Which shear strain between [11-20] and [1-100] brings the minimum direct gap of SiC (wurtzite) to 4.385 eV? We accept results within 0.010 eV. Each run is done with the unnamed code at the r2SCAN level. Runs are only possible at 0, +2.25, +4.5 and +6.75 %.

The search begins at 0 %, with a result of 4.476 eV. The opening run used one end of the settings. Its value is above what we want. Only the settings on one side can help now. With +4.5 %, the result is 4.295 eV. A straight line through the last two runs reaches the target at about +2.3 %. The nearest available setting is +2.25 %, which gives 4.385 eV. The result falls within the tolerance. The search is done, with three runs in total.

Here is the full list of runs. The order is the order in which they were made.

| strain (%) | minimum direct gap (eV) |
|---|---|
| 0 | 4.476 |
| 4.5 | 4.295 |
| 2.25 | 4.385 |